To establish the thickness of a film with (100) faces that gives WO3 (P4/ncc) a mean nearest-neighbour distance of 1.7531 Å (tolerance 0.0020 Å), a series of r2SCAN calculations was performed with the unnamed code. Runs are available at 5.2, 7.9, 10.5 and 13.1 Å and at no other settings.

We began at 13.1 Å, which yielded 1.7870 Å. An extreme setting was used for the first run, and its value exceeded the target. The remaining candidates therefore all lay to one side of it. Moving to 7.9 Å gave 1.7652 Å. As the shift was in the right sense but too small, the search continued to 5.2 Å, where the value was 1.7541 Å. With this value inside the tolerance, the search was concluded.